Searching among crystals that contain bromine for a crystal with a chosen band gap

Which of 15 crystals that contain bromine reaches a band gap of 4.259 eV, within 0.200 eV? To answer this, the band gap is computed with PBE in ABINIT 10.8.3 for one candidate at a time. The structures used here were relaxed beforehand with PBEsol, a separate method from the one used for the properties. The mean atomic mass of every candidate is already known and is listed in the table below.

```
candidate      structure  mean atomic mass (u)
RbK5Br6             C2/m                  63.4
K2SeBr6            Fm-3m                  70.7
Na3BrO             Pm-3m                  33.0
CuAgBr2            P-4m2                  82.8
CsPbBrCl2         Pmn2_1                  98.2
PbBr2             rutile                 122.3
CaH12Br2O6          P321                  14.7
ZnSnBr6              R-3                  82.9
BaCaBr2F2            R3m                  62.5
Cs2InAgBr5Cl        I4mm                  92.3
Cs2IBrO6              Cm                  56.9
Cs2InAgBr3Cl3       Fmm2                  83.5
Rb4TiPtBr12        P-3m1                  85.8
Cs8BrN2Cl          F-43m                 100.6
LuCuBrN             P3m1                  83.1
```

Since, among crystals that contain bromine, the band gap has mostly been smaller where the mean atomic mass is higher, the workflow takes this into account when choosing the next candidate.

Starting the search, ZnSnBr6 is calculated first and gives 0.867 eV.

With the last result too low, Na3BrO is chosen next for its lower mean atomic mass of 33.0 u. Its calculation gives 1.987 eV.

The result falls short of the target, so the search moves to CaH12Br2O6, whose mean atomic mass of 14.7 u is lower. It gives 4.285 eV.

Since the result lies within the tolerance around the target of 4.259 eV, this crystal is the one sought, and the search is complete.